### Share of Ge replaced by Si needed for a chosen lattice parameter c in ZrAgGe2 (P4/nmm)

We look for the share of Ge replaced by Si at which ZrAgGe2 (P4/nmm) has a lattice parameter c of 9.68 Å, within 0.01 Å. The runs use r2SCAN in VASP. The search is limited to 0, 37.5, 62.5, 75 and 100 %. Runs at other settings are not possible.

First run: 75 %, giving 9.53 Å. This is too low. One run does not show which way to go, so we try 37.5 %. It gives 9.60 Å. The last step went the right way but not far enough. The next run, at 0 %, gives 9.68 Å. The value is close enough. The search ends after three runs.